At which share of Cd replaced by Mg does the mean nearest-neighbour distance of Cd (hcp) come to 3.157 Å, within 0.009 Å? We settle this by calculations with r2SCAN in VASP. Calculations are available only at the following settings: 0, 16.7, 50, 83.3 and 100 %.

We begin at 16.7 % and obtain 2.994 Å.

This is too low, and from one run alone we cannot tell which way to go. A second run at 83.3 % gives 3.103 Å.

That moved in the right direction without reaching the target. A run further on, at 100 %, gives 3.157 Å.

This is close enough to 3.157 Å to end the search, which took three runs in total.

To summarise the procedure, the runs are set out below in the order in which they were carried out.

```
share replaced (%),mean nearest-neighbour distance (Å)
16.7,2.994
83.3,3.103
100,3.157
```